Among 10 single layers, find one with an ionisation energy of 5.80 eV (tolerance 0.02 eV). Calculations: WC in SIESTA, one candidate per run. The crystal structures used here were relaxed with PBE first. The band gap of every candidate is already known from previous calculations:

| candidate | band gap (eV) |
|---|---|
| BiSbTeSe2 | 0.8 |
| Ga2SeS | 2.0 |
| AlGaIn2Te2Se2 | 0.5 |
| GaSe | 1.8 |
| Sb2TeSe2 | 0.7 |
| GaS | 2.4 |
| Bi2TeSe2 | 1.1 |
| Bi3SbTe2Se4 | 0.9 |
| BiSb3Te2Se4 | 0.8 |
| SnSeS | 0.9 |

Going by past results for single layers, those with a larger band gap mostly show a higher ionisation energy, and the candidate is chosen accordingly.

First candidate Sb2TeSe2, result 5.64 eV. Fell short. Next, Bi2TeSe2, whose band gap is larger at 1.1 eV, gives 6.08 eV. Since the value is too high, the next candidate is BiSbTeSe2, whose band gap is smaller (0.8 eV). Result: 5.79 eV. It matches 5.80 eV, which ends the search after three runs.